**Finding the pressure that gives FeAsCl (Pmn2_1) a wanted lattice parameter b**

Using PBEsol in VASP, the lattice parameter b of FeAsCl (Pmn2_1) is calculated at several values of the pressure until it comes to 5.6609 Å, within 0.0070 Å. Only the following settings can be run: 0, 2.5, 5 and 7.5 GPa.

The first run, at 5 GPa, gives 5.6481 Å. Current value: too low. Because pressure usually shortens the lattice parameters, the search moves toward 2.5 GPa. Result: 5.6831 Å. Since 2.5 GPa and 5 GPa are adjacent settings and the target 5.6609 Å lies between their results, the search cannot go further. Neither result is within the tolerance. The closer is 5 GPa, giving 5.6481 Å. A linear estimate between the two places the target at roughly 4.1 GPa.